## Band gap of ScAlN2 (Pmmn) as a function of thickness of a film with (010) faces

We want to know the thickness of a film with (010) faces at which ScAlN2 (Pmmn) has a band gap of 1.50 eV, to within 0.02 eV. The runs below were done with r2SCAN in VASP 6.6.1. The atomic positions and cell shapes were taken from a prior relaxation with PBEsol. Results can be looked up for the settings 4.4, 6.5, 8.7 and 10.9 Å, but not for any intermediate setting.

We start at 6.5 Å, which gives 1.66 eV. This value is too high. With only one run we cannot tell in which direction to move, so we try 4.4 Å next and get 1.96 eV. That moved away from the target, so we turn around and try 10.9 Å, which gives 1.50 eV. This is within the tolerance, so the search stops here.

The runs described so far are summarised below, in the order in which they were made.

| thickness (Å) | band gap (eV) |
|---|---|
| 6.5 | 1.66 |
| 4.4 | 1.96 |
| 10.9 | 1.50 |